At which strain along [110] under uniaxial stress does the volume per atom of Ni3Pt (Cu3Au type) come to 12.267 Å³, within a tolerance of 0.010 Å³? To answer this, a series of optPBE-vdW calculations was run in VASP. Calculations are available only at -1.5, 0, +1.5 and +3 %, so the answer can be given only in terms of these settings.

The first run, at 0 %, gives 12.349 Å³. It is established that stretching a crystal usually gives it more volume. As the value found up to this point is too high, the search continued at −1.5 %, where the calculation gave 12.271 Å³. With this value inside the tolerance, the search is complete, having taken two runs in total.